For InP (zinc blende) I looked for the share of P replaced by N that gives a longitudinal speed of sound of 4.82 km/s, accepting a deviation of up to 0.01 km/s. The calculations were done with PBEsol in VASP. I can run the calculation at 0, 25, 50, 75 and 100 % and at no other setting.

At 75 % the result is 5.14 km/s. That is too high, and one run does not tell me which direction to go, so I tried 100 % next. It gives 5.46 km/s. From the last two runs, a linear estimate points to about 50 %, so I chose 50 % as the nearest available setting. It gives 4.92 km/s. That step went the right way but not far enough, so I moved on to 25 %. It gives 4.82 km/s. This meets the target: at 25 % the result is 4.82 km/s. The search took four runs.